Matching a wanted maximum zone-centre phonon frequency without LO shift among crystals that contain potassium

Which of 15 crystals that contain potassium has a maximum zone-centre phonon frequency without LO shift of 724.08 cm⁻¹, to within 30.00 cm⁻¹? We calculate the maximum zone-centre phonon frequency without LO shift with SevenNet-0 in SevenNet, one candidate at a time. We start from values of volume per atom that were already calculated for every candidate:

| candidate | volume per atom (Å³) |
|---|---|
| KNaBi2O6 (R3) | 16.57 |
| KAgO (half-Heusler) | 19.40 |
| KPbAs (P4_2/mmc) | 35.29 |
| K2SeO (P-6m2) | 28.12 |
| KNb2AlO6 (I-42m) | 12.11 |
| K2TlAuI6 (P4/mmm) | 44.62 |
| KLiNb2O6 (R3) | 13.15 |
| KAsCO (R3m) | 29.00 |
| KScZr2O6 (Pmm2) | 14.70 |
| KGaSeO (Pmm2) | 23.28 |
| K5NaS3 (P-62m) | 33.92 |
| K2IBr (P4/mmm) | 36.76 |
| KNbCuN2 (P-4m2) | 17.32 |
| KBaGeO3F (P-6m2) | 22.27 |
| K2VCS (P-6m2) | 23.15 |

A useful guide comes from earlier results for crystals that contain potassium. Those with a larger volume per atom mostly have a lower maximum zone-centre phonon frequency without LO shift, so we pick candidates with this in mind. Starting with K2TlAuI6, we obtain 159.89 cm⁻¹. The value lies below the target. Moving to a smaller volume per atom, we calculate K5NaS3, whose volume per atom is 33.92 Å³, and get 265.47 cm⁻¹. Too low, then, and so the next candidate should have a smaller volume per atom. We take KGaSeO (23.28 Å³) and find 394.61 cm⁻¹. Since we are below the target, we choose a crystal with a smaller volume per atom. KNaBi2O6, at 16.57 Å³, gives 536.82 cm⁻¹. The result is below the target. We therefore try KNb2AlO6, with a smaller volume per atom of 12.11 Å³, and obtain 715.06 cm⁻¹. That is close enough to the target of 724.08 cm⁻¹, so this crystal is our answer.